At which pressure does the density of Li2LaIn (Heusler) come to 5.344 g/cm³, within 0.010 g/cm³? To answer this, PBEsol calculations are run in VASP at several settings. Calculations are possible at 0, 0.5, 1 and 2 GPa. Settings in between these values are not covered.

The search starts at 1 GPa, where the result is 5.233 g/cm³. The current result is too low. Since pressure raises the density, the next setting is chosen on the side that corrects this, which is 2 GPa. It gives 5.343 g/cm³. This value matches 5.344 g/cm³ within the tolerance, which ends the search.